Finding the biaxial strain in the (100) plane that gives Si9Ge3N16 (P1) a chosen band gap

Our target is a band gap of 3.936 eV for Si9Ge3N16 (P1), within 0.020 eV. We vary the biaxial strain in the (100) plane and calculate each setting with optB86b-vdW in VASP. The structures come from an earlier relaxation with PBE. We treat the settings as a discrete list: -1.5, -1, -0.5 and 0 %. A run at any value outside this list is not possible.

We begin at 0 %, which gives 3.771 eV. Our first choice is the setting at one end of the range, and the result is too low. Only one side is left to search. We continue with -0.5 %, which gives 3.879 eV. That brings us closer without reaching the target. We go further, to -1.5 %, which gives 4.066 eV. A linear estimate from the last two runs points to about -0.80 %. We run at -1 %, the closest setting we have, and get 3.978 eV. Settings -1 % and -0.5 % are neighbours, and their results bracket 3.936 eV. Neither result is close enough. We report -1 % as the closest, at 3.978 eV, and a linear interpolation puts the target near -0.79 %.